Picking a candidate from crystals of space group Pm by maximum atomic spin moment

Among 13 crystals of space group Pm, we want one whose maximum atomic spin moment is 2.264 μB, within 0.080 μB. The maximum atomic spin moment is calculated for each candidate in turn, with PBE in Quantum ESPRESSO. For each candidate, the density of states near the Fermi level from earlier calculations is listed below.

| candidate | DOS within 0.2 eV of the Fermi level (states/eV per atom) |
|---|---|
| V4CoNiPt2 | 0.96 |
| CoRu3Si4 | 0.63 |
| NaLiMn2S4 | 0.55 |
| CoPtRu2Si4 | 0.36 |
| TiAlGa2P4 | 0.42 |
| CoNi2RuSi4 | 0.40 |
| ZnCd2CuO4 | 0.42 |
| Sr2VSbO6 | 0.17 |
| Co2Pd4SiGe2 | 0.59 |
| AlFe3Mo3Ge | 0.77 |
| CoNiRu2Si4 | 0.32 |
| Fe3CoB4 | 0.69 |
| MnCoTe2S2 | 0.70 |

The choice is guided by earlier results for crystals of space group Pm, where a higher density of states near the Fermi level usually came with a larger maximum atomic spin moment.

For the first candidate, CoPtRu2Si4, the maximum atomic spin moment is 0.407 μB. Below target, so on to AlFe3Mo3Ge, where the density of states near the Fermi level is higher (0.77 states/eV per atom). It gives 2.261 μB. That matches the target of 2.264 μB, and the search ends with this crystal.